Change in volume per atom among point defects in crystals that contain tungsten

The question was which of 14 point defects in crystals that contain tungsten had a change in volume per atom of 5.31 %, within 0.30 %. The change in volume per atom was calculated for one candidate at a time with rev-vdW-DF2 in VASP.

The distance to the site's neighbours of each candidate, known from earlier calculations, was as follows.

| candidate | crystal structure | defect | mean distance to neighbours (Å) |
|---|---|---|---|
| NbWTe4 | P-6m2 | Al-doped, cell of 24 atoms | 2.851 |
| NbWTe2Se2 | P3m1 | 12.5% As | 2.557 |
| W3MoTe4Se4 | Pm | 25% Br | 2.620 |
| W2TeSeS2 | P3m1 | Nb-doped, cell of 24 atoms | 2.601 |
| WMoSeS3 | P3m1 | Nb-doped, cell of 24 atoms | 2.454 |
| W4Se5S3 | P3m1 | 16.7% As | 2.579 |
| NbWSe4 | P-6m2 | 25% Bi | 3.084 |
| TiWTe2Se2 | P-6m2 | S-doped, cell of 24 atoms | 2.416 |
| TaWSe2S2 | P3m1 | 12.5% P | 2.427 |
| WSeS | P-3m1 | P-doped, cell of 24 atoms | 2.435 |
| W4TeSe6S | P3m1 | Br-doped, cell of 48 atoms | 2.649 |
| W2Se3S | P3m1 | 8.33% As | 2.546 |
| TaWTe2Se2 | P-6m2 | V-doped, cell of 24 atoms | 2.674 |
| TaW3S8 | Pmm2 | Bi-doped, cell of 24 atoms | 2.651 |

Among point defects in crystals that contain tungsten, a larger distance to the site's neighbours had mostly gone with a larger change in volume per atom in earlier results. The choice was guided by this.

First, Al-doped NbWTe4 was taken, giving a change in volume per atom of 1.34 %. A candidate with a larger distance to the site's neighbours was needed because the result was too low. NbWSe4 with 25% Bi, with 3.084 Å, gave 5.32 %. This crystal matched the target of 5.31 %, and the search was ended after two runs.